## Finding a crystal with a target formation energy among crystals of space group P-6m2

Among 12 crystals of space group P-6m2, which has a formation energy of -2.627 eV/atom, within 0.080 eV/atom? To find out, we calculated the formation energy of one candidate at a time with r2SCAN in VASP.

The table below gives the mean nearest-neighbour distance for each candidate, as obtained in earlier calculations.

| candidate | mean nearest-neighbour distance (Å) |
|---|---|
| Ba2Au2CS | 2.714 |
| Al3Ni | 2.538 |
| InNi4Bi | 2.518 |
| Y2BeP2S | 2.390 |
| Zn2PBr | 2.495 |
| BaSrMn2O6 | 2.081 |
| BaAlSi | 2.856 |
| Zn2PCl | 2.442 |
| BaSrCo2O6 | 2.049 |
| Al6CoCu | 2.434 |
| Zn2PF | 2.334 |
| TiMoGe2 | 2.631 |

In earlier results for crystals of space group P-6m2, the mean nearest-neighbour distance and the formation energy mostly rise together, so that a larger mean nearest-neighbour distance goes with a higher formation energy. We use this to pick candidates.

The search begins with Ba2Au2CS. Its formation energy is -0.318 eV/atom.

Since the result is too high, we moved to a smaller mean nearest-neighbour distance and calculated BaSrMn2O6 (2.081 Å), obtaining -2.590 eV/atom.

With this result, the crystal is identified after two runs.